### Search over thickness of a film with (110) faces for a given mean nearest-neighbour distance of BeO (P4_2/mnm)

The runs below seek the thickness of a film with (110) faces at which BeO (P4_2/mnm) has a mean nearest-neighbour distance of 1.6014 Å, within 0.0030 Å. All of them were carried out with SevenNet-l3i5 in SevenNet. Calculations in this data set can be run only at 4.9, 8.2, 11.4 and 14.7 Å, and no intermediate settings are available.

The search begins at 11.4 Å, where the result is 1.5955 Å. The value is below the target. Since one run alone does not tell in which direction to go, a second one follows at 4.9 Å, giving 1.5460 Å. The last step went the wrong way, so the next run is made on the other side, at 14.7 Å, and gives 1.6022 Å. That result lies close enough to the target of 1.6014 Å, and no further runs were needed.